Using MEAM in LAMMPS, we looked for the biaxial strain in the (001) plane at which the volume per atom of Fe3CoNi2 (P4/mmm) equals 11.36 Å³ to within 0.01 Å³. Runs are only possible at the following settings: -1, 0, +1 and +2 %.

The search begins at 0 %, where the value is 11.47 Å³. Our current value is too high. Physics points the way here: stretching a crystal usually gives it more volume. Following that, we moved to −1 % and obtained 11.36 Å³. This lies within the tolerance of the target, so the search ends here, after two runs.